### The lattice parameter a of YSe (rock salt) as a function of pressure, with a search for a target value

I look for the pressure at which the lattice parameter a of YSe (rock salt) comes to 5.664 Å, within 0.004 Å, using vdW-DF-cx in SIESTA. I could only run the calculations at 0, 1, 2, 3 and 4 GPa.

Starting at 0 GPa, I get 5.725 Å. Because pressure usually shortens the lattice parameters and the current value is too high, the next setting to try is 2 GPa. It gives 5.682 Å.

A straight line through the last two runs reaches the target at about 2.8 GPa. The nearest available setting is 3 GPa, which gives 5.663 Å. With this, the search is done. The result is within the tolerance, and it took three runs.